At which strain along [11-20] under uniaxial stress does the volume per atom of AlN (wurtzite) come to 10.482 Å³, within 0.007 Å³? We determine this with MACE-MPA-0+D3(BJ) in MACE. Calculations are possible at -1.5, -0.75, 0, +0.75 and +1.5 % and at no intermediate or further settings.

At 0 %, the first run yields 10.420 Å³.

The value so far is too low. Since stretching a crystal usually gives it more volume, the next run moves to +1.5 %, which gives 10.482 Å³. This lies within the tolerance of the target, so the search ends.